## Adjusting share of Te replaced by Se to set the film height of MoTe2 (single layer)

The question is at which share of Te replaced by Se the film height of MoTe2 (single layer) equals 3.92 Å, to within 0.03 Å. It is answered by SevenNet-0 calculations carried out in SevenNet. Runs are available only at the following settings: 0, 25, 50 and 75 %.

First run: setting 50 %, result 3.61 Å.

Result too low. To establish the direction, the next run is at 25 %: 3.83 Å.

The change was in the right direction but too small. Continuing to 0 % gives 3.99 Å.

Since the target of 3.92 Å lies between the results for the adjacent settings 0 % and 25 %, and neither is within the tolerance, the search stops here. Best result: 0 %, with 3.99 Å. The straight line joining both results crosses the target at roughly 11 %.

The following table lists the runs above in the order in which they were made.

```
share replaced (%)  height (Å)
50                        3.61
25                        3.83
0                         3.99
```